### Matching a set elastic constant C33: survey of crystals of four elements

The task is to find which of 14 crystals of four elements has an elastic constant C33 of 136 GPa, to within 10 GPa. The elastic constant C33 is calculated for one candidate at a time with PET-OMAD-S in UPET.

The mean nearest-neighbour distance of each candidate is known from earlier calculations and is listed below.

| candidate | structure | mean nearest-neighbour distance (Å) |
|---|---|---|
| Zr2Nb2CN3 | P4mm | 2.190 |
| Cd2HgTe2Se | P3m1 | 2.731 |
| Mg2CdSbCl3 | P4/mmm | 2.716 |
| GaIn2BAs4 | I-4 | 2.283 |
| In2BSb2P | I-4m2 | 2.451 |
| Li2TaPO6 | P4/m | 1.873 |
| In6AsPN4 | P3m1 | 2.245 |
| Li2TaAsO6 | R-3 | 1.890 |
| Li2AgAuSn2 | P-6m2 | 2.797 |
| CaSnB2O6 | R-3 | 1.547 |
| AlIn4Sb3As2 | R3m | 2.679 |
| Ag4BN2Cl | P4/mmm | 1.990 |
| Zn4CdSeS4 | R3m | 2.355 |
| AlGa5In2P8 | P3m1 | 2.391 |

For crystals of four elements, previous results indicate that the elastic constant C33 is mostly lower where the mean nearest-neighbour distance is larger. The choice of the next candidate follows this trend.

Li2AgAuSn2 was calculated first and gives 105 GPa. The value falls short of the target. We therefore moved to Cd2HgTe2Se, whose mean nearest-neighbour distance is smaller at 2.731 Å, and obtained 71 GPa. The result for Cd2HgTe2Se does not follow the trend with mean nearest-neighbour distance, so the mean nearest-neighbour distance is clearly not all that counts. Next comes In2BSb2P, chosen for its smaller mean nearest-neighbour distance of 2.451 Å because the last result was too low, and it yields 99 GPa. From the last two results, a linear estimate puts the target at a mean nearest-neighbour distance of roughly 2.081 Å. Among those left, Ag4BN2Cl is nearest with 1.990 Å. It yielded 118 GPa. The last two results, joined by a straight line, point to a mean nearest-neighbour distance of about 1.553 Å. CaSnB2O6, with 1.547 Å, is the closest remaining candidate and gives 143 GPa. This crystal meets the requirement, and no further candidates need checking.